Target band gap of Al2AsP (R3m): scan over biaxial strain in the (0001) plane

The band gap of Al2AsP (R3m) was to be brought to 2.049 eV, within 0.007 eV, by choice of the biaxial strain in the (0001) plane. The runs used G0W0@PBE in VASP. The structures used here came from an earlier relaxation with PBEsol. No runs were possible between or beyond the listed settings, which were -1, -0.5, 0, +0.5 and +1 %.

The first run, at +0.5 %, gave 2.090 eV.

The value was too high. With only one run, the direction was unknown, so a second run followed at 0 %, giving 2.053 eV.

That met the target of 2.049 eV within the tolerance, so the search stopped.